### Finding the biaxial strain in the (0001) plane that gives ScGaN2 (P3m1) a chosen volume per atom

The aim here is to find the biaxial strain in the (0001) plane at which the volume per atom of ScGaN2 (P3m1) comes to 12.619 Å³, within 0.030 Å³. Each step is a PBEsol calculation run in VASP 6.6.1. Calculations are available only at -3, -1.5, 0, +1.5 and +3 %, so the answer has to be one of these settings.

A first calculation at 0 % yields 12.786 Å³.

-1.5 % is the next choice: the value is too high, and stretching a crystal usually gives it more volume. It yields 12.617 Å³. Since this is within the tolerance of the target value, the search is complete after two runs.